Calculations with r2SCAN+D4 in VASP, one candidate at a time, are to find which of 14 crystals of space group P-4m2 has a mean nearest-neighbour distance of 2.4150 Å within 0.0200 Å. The candidates and their known mean atomic mass are these:

\begin{tabular}{lr}
\hline
candidate & mean atomic mass (u) \\
\hline
GaBP2 & 35.62 \\
InAlSb2 & 96.33 \\
GaAlAs2 & 61.64 \\
Cu2ICl & 72.36 \\
ZnCdTe2 & 108.25 \\
Zn2TeSe & 84.33 \\
MgCl2 & 31.74 \\
AgInTe2 & 119.47 \\
Ga2SbP & 73.05 \\
GaInAs2 & 83.60 \\
In2AsP & 83.88 \\
AlInP2 & 50.94 \\
Ga2SbN & 68.80 \\
ZnHgS2 & 82.52 \\
\hline
\end{tabular}

Earlier results for crystals of space group P-4m2 show that those with a higher mean atomic mass mostly have a larger mean nearest-neighbour distance. The choice of candidate follows this rule.

1. The calculation for GaBP2, taken first, yields 2.1057 Å.
2. This result is too low, so a crystal with a higher mean atomic mass is taken next: Ga2SbP, with a mean atomic mass of 73.05 u. It gives 2.4767 Å.
3. The last two results, joined by a straight line, point to a mean atomic mass of about 66.83 u. Of the remaining crystals, Ga2SbN, with 68.80 u, is closest and gives 2.1918 Å.
4. The result is too low, which points to a higher mean atomic mass. The next candidate is therefore Cu2ICl, with a mean atomic mass of 72.36 u, and it gives 2.4103 Å.

The result meets the target of 2.4150 Å within the tolerance, so this is the crystal sought.